### Which of the crystals that contain aluminium has the wanted minimum direct gap

Question: which of 12 crystals that contain aluminium has a minimum direct gap of 1.805 eV, within 0.060 eV? Minimum direct gap was calculated one candidate at a time with PBEsol in VASP 6.6.1. Known mean nearest-neighbour distances from earlier calculations, per candidate:

```
candidate,structure,mean nearest-neighbour distance (Å)
TiNbAlO6,P4_2nm,1.92
Al2Ga5InAs8,Cm,2.46
Y3AlGa2N6,Cm,2.01
Sc3Al5N8,Cm,1.92
AlSiP,P3m1,2.33
Ca2AlBiO6,Fm-3m,2.07
Al3In2Sb2As3,Cm,2.54
AlIn3O6,R32,2.01
AlGaInP3,Imm2,2.40
Al4Sb3P,Pmm2,2.53
AlTlHgTe4,I-4,2.70
AlGa2In3P6,Cm,2.40
```

In crystals that contain aluminium, the mean nearest-neighbour distance and minimum direct gap have mostly moved in opposite directions in earlier results: a larger mean nearest-neighbour distance, a smaller minimum direct gap. That is used to pick the next candidate.

Starting with Al2Ga5InAs8, the minimum direct gap comes out as 0.345 eV.

Too low, so next a crystal with a smaller mean nearest-neighbour distance: AlIn3O6 (2.01 Å), which gives 1.794 eV.

That is close enough to 1.805 eV to be within the tolerance, so this crystal is the one sought.